Which share of O replaced by S gives SnO2 (Pbcn) a volume per atom of 21.8 Å³, within 0.5 Å³? Calculations with PBE, carried out in the unnamed code, settle this. The accessible settings are limited to 0, 37.5, 50, 87.5 and 100 %.

The search begins at 37.5 %, which yields 16.5 Å³. Since the value is too low and one run gives no trend, a further run follows at 87.5 %. It gives 21.7 Å³. This meets the target of 21.8 Å³ within the tolerance. Two runs were needed in total.